**Finding the biaxial strain in its plane that gives VWS4 (single layer) the required density of states near the Fermi level**

We want the biaxial strain in its plane at which VWS4 (single layer) has a density of states near the Fermi level of 0.57 states/eV per atom, to within 0.01 states/eV per atom. The runs below use PBE in SIESTA. Only the settings -3, -1.5, 0, +1.5 and +3 % can be used here, so any value in between has to be judged from these runs.

Run 1 is at 0 % and yields 0.50 states/eV per atom. That is too low, and a single run does not tell us which way to move. A second run at -1.5 % gives 0.53 states/eV per atom.

Fitting a straight line to the last two runs gives about -3.5 %. The nearest available setting, -3 %, yields 0.57 states/eV per atom. This falls inside the tolerance, so no further runs are needed. In total the search took three runs.